## Setting the mean nearest-neighbour distance of GaAl3N4 (P6_3mc) by varying the share of N replaced by P

Calculations with PET-MAD-S 1.6+D3(BJ) in UPET are used to find the share of N replaced by P at which GaAl3N4 (P6_3mc) has a mean nearest-neighbour distance of 2.297 Å, to within 0.030 Å. No settings other than 0, 25, 50, 87.5 and 100 % were considered in the runs.

The first calculation, at 25 %, results in 1.964 Å. With the value too low and only one run available, the direction is unknown. A second run is therefore made at 87.5 %, giving 2.217 Å. The setting is moved on in the same direction to 100 %, as the last step was too short. The result is 2.355 Å. The results for the neighbouring settings 87.5 % and 100 % bracket the target of 2.297 Å, and no setting in between is available. Neither is within the tolerance. 100 % is closest, with 2.355 Å. By linear interpolation the target corresponds to about 95 %.

For reference, the runs are collected below in chronological order.

| share replaced (%) | mean nearest-neighbour distance (Å) |
|---|---|
| 25 | 1.964 |
| 87.5 | 2.217 |
| 100 | 2.355 |